Target: a mean nearest-neighbour distance of 2.2794 Å ± 0.0030 Å for Zr2Hf2CN3 (R-3m), by adjusting the biaxial strain in the (0001) plane. Calculations: PBE, VASP. Runs are restricted to -1.5, 0, +1.5 and +3 %, and no other settings can be requested.

A first run at 0 % yields 2.2729 Å. The value so far is too low. Since stretching a crystal usually moves its atoms apart, the next setting is +1.5 %, which gives 2.2873 Å. The closest result is 2.2729 Å for 0 %, which is still outside the tolerance. Its neighbour setting gives a result on the other side of 2.2794 Å, so the target lies between 0 % and +1.5 %. A straight line through both results crosses the target at about +0.7 %.